Task: find which of 10 crystals that contain oxygen has a band gap of 1.9 eV, within 0.2 eV. Band gap is calculated one candidate at a time with r2SCAN in the unnamed code. Earlier calculations give the formation energy for each candidate:

```
candidate   structure  formation energy (eV/atom)
ZrHfTi2O8        Pmmm                       -3.46
TiGeO4           Pmmm                       -2.55
BaSrZrSnO6      F-43m                       -3.04
Zr2Ge2TeO        P4mm                       -1.09
MgHg7O8          P3m1                       -0.53
BiPO4            Cmcm                       -2.09
ZnCdSn2O4      P4/mmm                       -0.90
KAgSiO3          C2/c                       -1.94
VBe3O4          Pm-3m                       -2.06
CsK3Tl4O4          P1                       -1.08
```

Earlier results for crystals that contain oxygen mostly pair a higher formation energy with a smaller band gap. The next candidate is chosen on that basis. Candidate one, VBe3O4, yields 1.0 eV. The result is below target. Next is TiGeO4, with a lower formation energy of -2.55 eV/atom, giving 1.9 eV. This is close enough to 1.9 eV. The crystal sought has been found after two runs.